The pressure at which the lattice parameter a of SrAl2PbO6 (P4/mmm) comes to 3.72 Å, within 0.01 Å, is sought. Calculations were performed with PBEsol in VASP 6.6.1. No settings other than 0, 4, 8, 12 and 16 GPa were considered in the calculations.

The value obtained in the first run, at 0 GPa, is 3.78 Å.

The next run used 4 GPa, which gave 3.75 Å. This setting was chosen on the side indicated by physics, since pressure usually shortens the lattice parameters and the preceding value was too high.

The last two runs, joined by a straight line, place the target at about 8.0 GPa. At 8 GPa, the nearest setting available, 3.73 Å is obtained.

The deviation from the target is within the tolerance. The search was therefore closed.